The aim is to find, among 13 crystals that contain cobalt, one whose longitudinal speed of sound equals 4.27 km/s within 0.04 km/s. Candidates are calculated one at a time with EAM, using LAMMPS.

The candidates and their known mean atomic mass are as follows.

```
candidate      structure  mean atomic mass (u)
Fe3CoNi8            Pmmm                 58.00
CoNiPt4           P4/nmm                149.66
CoAg3         Cu3Au type                 95.64
Co5Pd                R32                 66.85
Co2NiPd             Pmmm                 70.74
Fe3Co3Ni4Pd2          Cm                 66.00
TiTaCo2           P4/mmm                 86.67
CoPd2Pt             P2/m                116.71
CoNi2Pt             P2/m                 92.85
FeCo3               C2/m                 58.16
CoNi5CuPt     I2_12_12_1                 76.38
Fe2CoNi             P4mm                 57.33
CoNiPt              Imm2                104.24
```

Earlier results for crystals that contain cobalt show that those with a higher mean atomic mass mostly have a lower longitudinal speed of sound. This guides the choice of candidates.

As the first candidate, CoPd2Pt has a longitudinal speed of sound of 4.93 km/s.

Being above the target, the result calls for a higher mean atomic mass. The next candidate, CoNiPt4 at 149.66 u, gives 4.27 km/s.

This crystal is therefore the one sought, found after two runs.